Among 9 crystals of space group Pnma that contain bromine, one is to be found whose formation energy equals -1.18 eV/atom within a tolerance of 0.06 eV/atom. The candidates are calculated one after another, with r2SCAN in VASP. The following values of the volume per atom are available from earlier calculations.

| candidate | volume per atom (Å³) |
|---|---|
| CsSnBr3 | 37.4 |
| BiSeBr | 32.0 |
| BaBr2 | 34.5 |
| InCdBr3 | 30.9 |
| CsSrBr3 | 39.3 |
| CaInBr3 | 33.7 |
| CsBaBr3 | 41.8 |
| TlPbBr3 | 33.9 |
| MgInBr3 | 29.3 |

Earlier results for crystals of space group Pnma that contain bromine show that those with a larger volume per atom mostly have a lower formation energy. This is used to guide the choice of the next candidate. The first candidate chosen is CsSrBr3. Its formation energy is calculated as -2.40 eV/atom. As the result is too low, BiSeBr is taken next, its volume per atom of 32.0 Å³ being smaller. The calculation gives -0.69 eV/atom. The linear estimate from the last two results is a volume per atom of about 34.1 Å³. Since TlPbBr3, at 33.9 Å³, is the closest candidate remaining, it is calculated next, giving -1.16 eV/atom. This crystal meets the target within the tolerance, and no further candidates are examined after three runs.